We look for the strain along [100] under uniaxial stress that brings the uniaxial stress of GaInO3 (Cmc2_1) to 2.87 GPa within 0.30 GPa, using r2SCAN+D3(BJ) in the unnamed plane-wave code. The set of possible settings consists of -1.5, -0.75, +0.75 and +1.5 % and nothing in between.

We begin with -1.5 %. The result is -3.16 GPa. The current result is too low. We use the fact that more stretching needs more tensile stress and choose +0.75 % as the next setting. This run gives 1.46 GPa.

A straight line through the last two runs reaches the target at about +1.44 %. The nearest available setting, +1.5 %, gives 2.81 GPa. The result meets the target 2.87 GPa within the tolerance, and we stop here after three runs.